Goal: a density of 7.960 g/cm³ for CrMoN2 (P3m1), within 0.007 g/cm³, by adjusting the strain along [1-100] under uniaxial stress. Calculations: PET-OMat-S, UPET. The only settings available for runs are -3, -2, -1 and 0 %.

The first run, at 0 %, gives 7.914 g/cm³. The result so far is too low. Since stretching a crystal usually lowers its density, I moved to -1 %, which gives 7.959 g/cm³. That is within the tolerance, so the search ends here.